### Tuning the band gap of Sn2TeSe (single layer) by biaxial strain in its plane

The aim is to find the biaxial strain in its plane at which Sn2TeSe (single layer) has a band gap of 0.222 eV, to within 0.040 eV. Calculations were carried out with LDA in FLEUR. Structural relaxation was carried out beforehand with HSE06, and the resulting structures were used without further change. The available settings are limited to -2.4, -1.2, 0, +1.2 and +2.4 %.

A first calculation at 0 % gives a value of 0.506 eV.

The value is too high. To establish which way to move, a further run is made at +1.2 %, with the result 0.635 eV.

A straight line through the last two runs reaches the target at about -2.6 %. The nearest available setting, -2.4 %, gives 0.157 eV.

Since the target falls between the values found at -2.4 % and 0 %, -1.2 % is chosen next. The result is 0.336 eV.

The results for -2.4 % and -1.2 %, which are neighbours among the available settings, lie on opposite sides of 0.222 eV, and neither is within the tolerance. The closest result is that of -2.4 %, namely 0.157 eV. Drawing a straight line between the two results, the target is met at about -2.0 %.

The following table gives all runs described above, in the order in which they were made.

```
strain (%)  band gap (eV)
0                   0.506
1.2                 0.635
-2.4                0.157
-1.2                0.336
```